Finding the thickness of a film with (100) faces that gives Pt2SiGe (Pmn2_1) a chosen surface energy

The question is at which thickness of a film with (100) faces the surface energy of Pt2SiGe (Pmn2_1) reaches 1.532 J/m², within 0.002 J/m². Calculations with PBEsol in the unnamed plane-wave code are used to answer it. Runs can be carried out at 3.6, 5.5, 7.3 and 9.1 Å, and at no other setting.

At 9.1 Å, the first calculation gives 1.539 J/m².

The opening run, at an outermost setting, returned a value above the target. All remaining candidates lie on one side of it. The search continues with 5.5 Å, which gives 1.526 J/m².

With the target between the values at 5.5 Å and 9.1 Å, the search moves to 7.3 Å. This run gives 1.533 J/m².

The result lies within the tolerance. The setting 7.3 Å gives 1.533 J/m², which meets the target of 1.532 J/m². In all, three runs were needed.

All runs discussed so far are collected in the following table, in the order of their execution.

| thickness (Å) | surface energy (J/m²) |
|---|---|
| 9.1 | 1.539 |
| 5.5 | 1.526 |
| 7.3 | 1.533 |